On the biaxial strain in its plane required for a given electron affinity in WS2 (single layer)

Using GPAW and r2SCAN, a series of runs was performed on WS2 (single layer) to locate the biaxial strain in its plane at which its electron affinity equals 4.19 eV within 0.02 eV. Results can be obtained at -0.8, 0, +0.8 and +1.6 %, but not at intermediate or further settings.

The search begins at −0.8 %, where the result is 3.87 eV. With the first run at the outermost setting and its value too low, only settings on the opposite side are left to consider. The next run, at 0 %, gives 4.03 eV. The last two runs, joined by a straight line, point to approximately +0.80 %. At +0.8 %, the closest available setting, the value is 4.18 eV. This result is close enough to the target, within the stated tolerance, and the search ends at this point.